At which strain along [001] under uniaxial stress does the uniaxial stress of HfC (rock salt) come to −17.33 GPa, within 2.00 GPa? This was determined from PBEsol calculations in VASP. Only the settings -3, -1.5, +1.5 and +3 % are accessible in the present set of runs.

The first run, at +1.5 %, gives 7.11 GPa. At this stage the result was too high. It is known that more stretching needs more tensile stress, so −1.5 % was chosen next, giving −8.30 GPa. A straight line through the last two runs reaches the target at about −3.3 %. The nearest available setting, −3 %, gives −18.07 GPa. The result agrees with the target of −17.33 GPa within the tolerance, so the search stopped here.